Here 14 crystals that contain tantalum are searched for a density of states near the Fermi level of 1.384 states/eV per atom, within 0.050 states/eV per atom, with one candidate at a time calculated by rSCAN in VASP. The mean nearest-neighbour distance of each candidate is known from earlier calculations and is listed below.

```
candidate           mean nearest-neighbour distance (Å)
TaW2N3 (R32)                                     2.1959
TaGe (zinc blende)                               2.5219
Ta3Ge (Pm-3n)                                    2.6511
TaCr2WP4 (Amm2)                                  2.3718
TiTa (Cmmm)                                      2.8241
HfTa (P-3m1)                                     3.0237
TaW2 (I4/mmm)                                    2.7457
TiTaMo6 (P4/mmm)                                 2.7384
TiTa (P-3m1)                                     2.8730
TaNbNi6 (Pmm2)                                   2.5009
TiTa3Si4 (Pm-3m)                                 2.5587
Ta2NbC3 (P-3m1)                                  2.2262
Ta2NbAl6 (C222)                                  2.7062
ZrTa (P-3m1)                                     2.9899
```

Earlier results for crystals that contain tantalum show that those with a larger mean nearest-neighbour distance mostly have a higher density of states near the Fermi level, which guides the choice among these candidates.

For TaW2, the first candidate, the result is 0.369 states/eV per atom. Too low a result calls for a larger mean nearest-neighbour distance, and HfTa, with 3.0237 Å, gives 1.389 states/eV per atom. The crystal thus meets the target within the tolerance, and the search ended.